We sought the pressure at which the volume per atom of LiZnAuSn (F-43m) reaches 15.90 Å³ to within 0.04 Å³, using LDA calculations in SIESTA 5.4.2. Runs are available at 0, 1.5, 3, 4.5 and 6 GPa and at no other settings.

The first calculation, at 0 GPa, gave 16.62 Å³. The current result was too high, and given that pressure lowers the volume per atom, the appropriate next setting was 3 GPa. This run returned 16.13 Å³. From a linear estimate through the last two runs, the target should be reached at roughly 4.4 GPa. At 4.5 GPa, the closest accessible setting, the value was 15.92 Å³. With this value inside the tolerance, the search was concluded.